My target is a volume per atom of 16.74 Å³ for Nb2AsP (Imm2), with a tolerance of 0.03 Å³. I vary the biaxial strain in the (100) plane and calculate each setting with PBEsol in Quantum ESPRESSO. Runs are possible only at -1, 0, +1 and +2 %, so the answer has to come from these settings.

At 0 % I get 16.36 Å³. The value so far was too low. Since stretching a crystal usually gives it more volume, I moved to +1 %, on the side this points to, and obtained 16.55 Å³. A straight line through the last two runs reaches the target at about +2.0 %. The nearest available setting is +2 %, which gives 16.74 Å³. This meets the target within the tolerance, so I concluded the search after three runs.

The following table gathers the runs discussed above, listed in the sequence in which I performed them.

```
strain (%)  volume per atom (Å³)
0                          16.36
1                          16.55
2                          16.74
```